## Mean nearest-neighbour distance of LiCuO2 (C2/m) as a function of pressure

The task is to find the pressure at which the mean nearest-neighbour distance of LiCuO2 (C2/m) reaches 1.873 Å, within 0.001 Å. PET-OMAD-S+D3(BJ) calculations in UPET 0.3.1 provide the answer. The available runs cover 0, 2.5, 5 and 10 GPa and no settings in between.

We start at 0 GPa and obtain 1.886 Å. The current result is too high, and pressure usually brings the atoms closer together. The search therefore tries 5 GPa next and obtains 1.873 Å. That meets the target of 1.873 Å within the tolerance, and the search stops.